Our candidates are 12 crystals with the Heusler structure that contain copper. The goal is a bulk modulus of 82.0 GPa, within 3.0 GPa. Each calculation uses PET-OMAD-S in UPET and covers one crystal.

We already know the mean nearest-neighbour distance of each candidate from earlier calculations:

<table>
<tr><th>candidate</th><th>mean nearest-neighbour distance (Å)</th></tr>
<tr><td>TiGaCu2</td><td>2.5719</td></tr>
<tr><td>TaCuRu2</td><td>2.6261</td></tr>
<tr><td>ScAlCu2</td><td>2.6530</td></tr>
<tr><td>ScInCu2</td><td>2.7350</td></tr>
<tr><td>LiCu2Ge</td><td>2.5131</td></tr>
<tr><td>Al2CuRh</td><td>2.5670</td></tr>
<tr><td>LuInCu2</td><td>2.8027</td></tr>
<tr><td>YScCu2</td><td>2.8780</td></tr>
<tr><td>LiAlCu2</td><td>2.5181</td></tr>
<tr><td>LuTlCu2</td><td>2.8237</td></tr>
<tr><td>YCu2Sn</td><td>2.8312</td></tr>
<tr><td>Al2NiCu</td><td>2.5139</td></tr>
</table>

Earlier results give us a rule of thumb for crystals with the Heusler structure that contain copper. When the mean nearest-neighbour distance is larger, the bulk modulus is mostly lower. This guides which candidate we try.

We begin with LiCu2Ge and get 98.4 GPa.

The result is too high. We move to a larger mean nearest-neighbour distance and take Al2CuRh (2.5670 Å). It gives 155.9 GPa.

This is further from the target than before, even though Al2CuRh was chosen by the rule of thumb. Clearly the mean nearest-neighbour distance is not the only thing that matters. We keep going. We are above the target. So we look for a larger mean nearest-neighbour distance. LuInCu2, at 2.8027 Å, gives 94.8 GPa.

A linear estimate through the last two points gives a mean nearest-neighbour distance of about 2.8521 Å. Among the remaining crystals, YCu2Sn is nearest (2.8312 Å). We get 92.6 GPa.

This is too high, so we go to a crystal with a larger mean nearest-neighbour distance. That is YScCu2, with 2.8780 Å. Its result is 80.5 GPa.

It meets the target within the tolerance. We have found our crystal.